# Tuning the band gap of MgO (rock salt) through the thickness of a film with (110) faces

To find the thickness of a film with (110) faces at which MgO (rock salt) attains a band gap of 2.172 eV, within 0.020 eV, we performed a series of RPBE+D3 calculations with GPAW. The structures entering the calculations were taken from an earlier relaxation with PBEsol. Since runs are possible only at 4.5, 7.4, 10.4 and 13.4 Å, the answer is restricted to these values.

The search started from 10.4 Å, which gives a value of 2.112 eV. As this falls short of the target and the direction of the dependence was not yet known, we made a second run at 4.5 Å and obtained 1.406 eV.

The previous step took the value further from the target, and the next calculation was therefore made at 13.4 Å, on the other side. It yields 2.171 eV. This is close enough to the target of 2.172 eV to fall within the tolerance, which ended the search.

All calculations referred to in the preceding paragraphs are gathered in the table below, listed chronologically.

| thickness (Å) | band gap (eV) |
|---|---|
| 10.4 | 2.112 |
| 4.5 | 1.406 |
| 13.4 | 2.171 |